Which of 10 crystals that contain vanadium reaches a Debye temperature of 543.2 K, within 10.0 K? Candidates are calculated one after another with HSE06 in the unnamed code. The volume per atom of each candidate is known from earlier calculations and is listed below.

```
candidate          volume per atom (Å³)
V2Co (I4/mcm)                    12.169
ZrTaV4 (Pmma)                    15.557
VRu3 (Cu3Au type)                13.187
V2In (I4/mmm)                    15.720
VMo (CsCl type)                  14.067
TaV2N3 (R32)                      9.171
Nb3V3CoRh (R3)                   14.544
V2FeW (Heusler)                  12.907
NbVMo2 (P4/mmm)                  15.298
NbVMo2 (F-43m)                   15.271
```

For crystals that contain vanadium, earlier results link a larger volume per atom to a lower Debye temperature in most cases. This trend guides which candidate comes next.

V2In is calculated first and gives 467.5 K. The value is too low. Nb3V3CoRh, whose volume per atom is smaller at 14.544 Å³, gives 469.8 K. To raise the value, VRu3 (volume per atom 13.187 Å³, so smaller) is tried: 543.1 K. This is close enough to 543.2 K. The crystal sought has been found after three runs.